We want to find the share of Ag replaced by Co at which Ag (fcc) has a lattice parameter a of 3.661 Å, within 0.030 Å. The runs are done with PBEsol in GPAW 26.7.0. Keep in mind that calculations are available only at 0, 25, 75 and 100 %, so the answer has to be one of these settings.

The first run, at 0 %, gives 4.055 Å. Result of the first run, at an extreme setting: too high. Settings on one side are therefore excluded, and 75 % is run next. It gives 3.640 Å. This is within the tolerance, so the search stops here.